Which biaxial strain in the (0001) plane brings the volume per atom of MgZn2O3 (P3m1) to a set value?

Which biaxial strain in the (0001) plane gives MgZn2O3 (P3m1) a volume per atom of 11.93 Å³, to within 0.01 Å³? Runs with r2SCAN in VASP 6.6.1 settle the question. For this task, you pick your runs from -0.75, 0, +0.75 and +1.5 % and from nothing else.

At 0 %, the first calculation yields 11.85 Å³. So far the result is too low. We know that stretching a crystal usually gives it more volume. This tells us which side to search, and the next run uses +1.5 %, which gives 11.99 Å³. A straight line through the two latest points meets the target at roughly +0.86 %. At +0.75 %, the nearest setting, the result is 11.93 Å³. With this result the search is complete.

The following table gathers the runs described above, in the order in which they ran.

```
strain (%)	volume per atom (Å³)
0	11.85
1.5	11.99
0.75	11.93
```